Candidates for a given minimum direct gap among crystals of three elements

The question addressed is which of 10 crystals of three elements has a minimum direct gap of 1.470 eV, within 0.100 eV. The minimum direct gap is calculated one candidate at a time with PBE0 in PySCF. Relaxation of the crystal structures was carried out earlier with r2SCAN. Known values of the mean atomic mass are available for every candidate, as listed here.

| candidate | structure | mean atomic mass (u) |
|---|---|---|
| B4PN3 | P-43m | 14.53 |
| Si3Ge4Sn | Pmm2 | 61.69 |
| SnPb3S4 | P4/mmm | 108.57 |
| InAlSb2 | P3m1 | 96.33 |
| YPtSb | half-Heusler | 135.25 |
| Al2InSb3 | I-4m2 | 89.01 |
| VFeBi | half-Heusler | 105.26 |
| GaAgSe2 | I-42d | 83.88 |
| LiScS2 | P3m1 | 29.00 |
| YPtP | half-Heusler | 104.99 |

The selection is guided by a trend seen in earlier results for crystals of three elements: where the mean atomic mass is higher, the minimum direct gap is mostly smaller.

A first calculation was made for LiScS2, giving 4.504 eV.

That is too high, so the next candidate should have a higher mean atomic mass: VFeBi, with a mean atomic mass of 105.26 u. It gives 2.680 eV.

Since the result was too high, YPtSb was chosen next for its higher mean atomic mass of 135.25 u. A value of 1.426 eV was obtained.

With this result, the crystal sought is identified, and the search is stopped.